For K3NaCr2O8 (P-3m1), we look for the strain along [0001] under uniaxial stress that gives a volume per atom of 16.406 Å³ within 0.020 Å³. Each run is a calculation with PBE in VASP. Each run must use one of the following settings: -3, -2, -1 and 0 %.

The run at 0 % serves as a starting point and gives 16.699 Å³. Because the current value is too high and stretching a crystal usually gives it more volume, the setting is moved accordingly. The run at -1 % gives 16.596 Å³.

A straight line through the last two runs reaches the target at about -2.8 %. The nearest available setting is -3 %, which gives 16.393 Å³. With this value the target of 16.406 Å³ is met within the tolerance, and the search is finished.

The runs described in this section are listed below in chronological order.

<table>
<tr><th>strain (%)</th><th>volume per atom (Å³)</th></tr>
<tr><td>0</td><td>16.699</td></tr>
<tr><td>-1</td><td>16.596</td></tr>
<tr><td>-3</td><td>16.393</td></tr>
</table>